At what biaxial strain in the (110) plane is the volume per atom of TiNiSi2 (P4/mmm) equal to 12.16 Å³, within 0.02 Å³? PET-OMAD-S calculations in UPET 0.3.1 give the answer. The available settings are -1.5, -0.75, 0, +0.75 and +1.5 %, and no others can be run.

A run at -0.75 % yields 12.23 Å³. The current value is too high. It is known that stretching a crystal usually gives it more volume. This points to -1.5 %, and the run there gives 12.12 Å³. Neither neighbour is within the tolerance: -1.5 % and -0.75 % bracket 12.16 Å³ but both miss. Closest: -1.5 %, at 12.12 Å³. A straight line between the two gives roughly -1.23 %.